Determination of the strain along [100] under uniaxial stress at which InAlN2 (P-4m2) attains a target volume per atom

Target: a volume per atom of 12.776 Å³ (tolerance 0.008 Å³) for InAlN2 (P-4m2), adjusted through the strain along [100] under uniaxial stress. Method: r2SCAN+D3(BJ), the unnamed code. The computed settings are restricted to 0, +1, +2 and +3 %.

At +1 %, the first calculation yields 12.723 Å³. The value obtained so far is too low, and stretching a crystal usually gives it more volume. The search therefore moved to +2 %, where the result is 12.774 Å³. This is within the tolerance, and the search ends after two runs.